I looked for the strain along [100] under uniaxial stress at which the volume per atom of Mg2Zn2Te3Se (Fmm2) hits 30.20 Å³ (tolerance 0.01 Å³), using MACE-MPA-0 in MACE 0.3.16. Runs are only available at -1.5, -1, -0.5 and 0 %.

A first run at -0.5 % gives 30.26 Å³. The value is too high, and since stretching a crystal usually gives it more volume, the next run uses -1.5 %. It gives 30.14 Å³. The last two runs, joined by a straight line, put the target near -1.00 %. The closest available, -1 %, gives 30.20 Å³. That is close enough, so the search stops after three runs.